## Determination of the strain along [1-100] under uniaxial stress at which Ba2TlPCl2 (P-6m2) attains a target mean nearest-neighbour distance

The strain along [1-100] under uniaxial stress at which the mean nearest-neighbour distance of Ba2TlPCl2 (P-6m2) reaches 3.224 Å, within 0.001 Å, was sought by calculations at the rev-vdW-DF2 level with CP2K. The accessible settings are restricted to -2.25, -1.5, -0.75 and 0 %, and no runs are possible at any other value.

The first run, at 0 %, gave 3.232 Å.
A value that is too high has been obtained up to this point. Since stretching a crystal usually moves its atoms apart, the setting −1.5 % is selected next, and the result is 3.217 Å.
A linear estimate from the two most recent runs gives about −0.80 %. Since −0.75 % is the nearest available setting, it was used. The result was 3.224 Å.
The target of 3.224 Å is thus met within the tolerance, and the search is ended after three runs.